### Looking through crystals of space group Pmm2 for the right formation energy

The task is to pick out, from 10 crystals of space group Pmm2, one with a formation energy of −2.5161 eV/atom within 0.1000 eV/atom. The candidates are calculated singly with PBEsol in VASP. For each candidate, the mean nearest-neighbour distance is known from calculations done before. The values are:

| candidate | mean nearest-neighbour distance (Å) |
|---|---|
| ZrPbBi2O6 | 2.1363 |
| TaMoC2 | 2.2019 |
| Na2ZnGeO4 | 2.0306 |
| FeCo2Ni4Ag | 2.4574 |
| HfTi2GeO8 | 1.9334 |
| ZrNb3Si4 | 2.6042 |
| Ca2TiRuO6 | 2.0131 |
| LiBTeS | 2.1530 |
| GaCu6Sn | 2.5659 |
| NbWSiC | 2.2995 |

Earlier results for crystals of space group Pmm2 show that those with a larger mean nearest-neighbour distance mostly have a higher formation energy. We use this to guide the choice.

The search opens with GaCu6Sn. Its formation energy is −0.0635 eV/atom. Too high. Going to a smaller mean nearest-neighbour distance, we tried Na2ZnGeO4 (2.0306 Å) and got −1.5627 eV/atom. That is too high, so we moved to a crystal with a smaller mean nearest-neighbour distance: HfTi2GeO8, at 1.9334 Å. It gives −2.8920 eV/atom. Drawing a straight line through the two latest results, the target should sit at a mean nearest-neighbour distance of roughly 1.9609 Å. Among those left, Ca2TiRuO6 is nearest at 2.0131 Å. Its result is −2.5327 eV/atom. With that, we have found the crystal we wanted, and no further candidates need checking.